# Control of volume per atom in Al5InP6 (Cm) by strain along [010] under uniaxial stress

The objective is a volume per atom of 21.64 Å³ for Al5InP6 (Cm), to within 0.02 Å³, by adjusting the strain along [010] under uniaxial stress. Each run is a PBE calculation in VASP. Only the following settings can be evaluated: -3, -2, -1 and 0 %.

The first run, at 0 %, gives 21.68 Å³. At this stage the result is too high. It is known that stretching a crystal usually gives it more volume. The search therefore moves to -2 %, where the value is 21.47 Å³. The results at -2 % and 0 % lie on either side of the target. A run at -1 %, between them, gives 21.58 Å³. No setting is found. The target of 21.64 Å³ falls between the results of -1 % and 0 %, which are adjacent settings, and neither is within the tolerance. The result for 0 %, 21.68 Å³, is the closer of the two. Linear interpolation gives about -0.4 % as the setting that would meet the target.

The following table records all runs described above, in chronological order.

<table>
<tr><th>strain (%)</th><th>volume per atom (Å³)</th></tr>
<tr><td>0</td><td>21.68</td></tr>
<tr><td>-2</td><td>21.47</td></tr>
<tr><td>-1</td><td>21.58</td></tr>
</table>